**Finding the biaxial strain in the (0001) plane at which Mo4Se3S5 (P3m1) has a given volume per atom**

Find the biaxial strain in the (0001) plane for which the volume per atom of Mo4Se3S5 (P3m1) equals 18.77 Å³, within 0.04 Å³. The calculations use PBE+D3(BJ) and run in the unnamed code. The allowed settings are -1, 0, +1 and +2 %. We cannot run a calculation at any other setting.

The first setting is 0 %. The value there is 18.17 Å³.
We have a value that is too low. It is known that stretching a crystal usually gives it more volume. This points to +2 % as the next setting. That run gives 18.77 Å³.
This is within the tolerance, so the search ends.